# Determining the pressure that yields a target mean nearest-neighbour distance in TiH2 (I4/mmm)

Calculations with LDA in SIESTA are used to find the pressure at which the mean nearest-neighbour distance of TiH2 (I4/mmm) matches 1.842 Å, with a tolerance of 0.002 Å. Runs were possible at 0, 3, 6, 9 and 12 GPa only, and the discussion below is confined to these settings.

As a starting point, the calculation at 9 GPa gives 1.850 Å. At 12 GPa, the calculation gives 1.841 Å. This setting was selected because the preceding value was too high and because pressure usually brings the atoms closer together. This lies within the tolerance, and the search therefore ends after two runs.